Finding the share of Ti replaced by Gd that gives SrTiO3 (cubic perovskite) a chosen lattice parameter a

At which share of Ti replaced by Gd does the lattice parameter a of SrTiO3 (cubic perovskite) reach 3.94 Å, within 0.01 Å? We answer this with calculations using PET-OMat-S in UPET 0.3.1. The calculations can be done only at 0, 7.14, 12.5 and 25 %.

The first run is at 25 %. It gives 4.07 Å. The first run was made at an extreme setting. Its result was too high. That leaves only the settings on one side. The next choice is 7.14 %, which gives 3.98 Å. The step went in the right direction. It was not large enough. At 0 % we get 3.94 Å. This value is close enough to the target. No further runs are needed.